Among 11 crystals of four elements, one with a refractive index of 2.18 (tolerance 0.02) is wanted. Candidates are calculated singly with PBEsol in VASP.

Previous calculations provide the band gap of every candidate, as listed below.

```
candidate          band gap (eV)
Mg3TeSeS (Imm2)            1.857
Mg3HgSe2S2 (Cmm2)          1.466
Mg2HfTiO6 (I4/m)           2.582
Na2CdSiS4 (I-42m)          1.807
YV2InO8 (I-4)              1.993
Al2In2SeS3 (Pm)            1.336
KGaSnO4 (P6_3)             2.281
CaMg2CdS4 (Cm)             2.462
LiAlC2O6 (R-3)             4.639
ScTaGe2O8 (I-4m2)          3.813
Sr2TaInO6 (I4/m)           4.171
```

For crystals of four elements, earlier results link a larger band gap to a lower refractive index in most cases. This trend guides which candidate is tried next.

The search begins with YV2InO8, whose refractive index is 2.35.

The result is above the target. We move to a larger band gap and try Mg2HfTiO6 (2.582 eV), which gives 2.30.

A straight line through the two latest results suggests a band gap of about 3.996 eV. The next run is for Sr2TaInO6, at 4.171 eV, and gives 2.12.

The last two results, on a straight line, reach the target at a band gap of about 3.641 eV. We take ScTaGe2O8 (3.813 eV), the nearest remaining, and get 2.18.

This crystal meets the target of 2.18 within tolerance, so the search stops.